Calculations with PBEsol in VASP 6.6.1 determine the biaxial strain in the (001) plane that brings the volume per atom of AlGa3O6 (Cm) to 10.7 Å³ within 0.1 Å³. Only the settings -3, -1.5, 0, +1.5 and +3 % are available for runs.

Starting at 0 %, the result is 10.2 Å³. +3 % comes next, because the value is too low and stretching a crystal usually gives it more volume. It yields 10.7 Å³. The search is complete after two runs, as this result lies within tolerance.